**Pressure as a route to a target volume per atom in TaNi2 (I4/mmm)**

The aim is to find the pressure at which TaNi2 (I4/mmm) has a volume per atom of 12.753 Å³, within 0.050 Å³. Each run is a WC calculation in GPAW. A run can be set up at 0, 5, 10 and 15 GPa, but not at any other setting.

A first run at 0 GPa gives 12.861 Å³. The current result is too high, and pressure lowers the volume per atom. The search therefore continues with 10 GPa, which gives 12.367 Å³. Since the target falls between the values at 0 GPa and 10 GPa, the next setting is 5 GPa. It gives 12.601 Å³. Both 0 GPa and 5 GPa fall outside the tolerance, although the target of 12.753 Å³ lies between their results. They are neighbours, so no setting remains between them. The nearest result is that of 0 GPa, 12.861 Å³. A straight line through the two results meets the target near 2.1 GPa.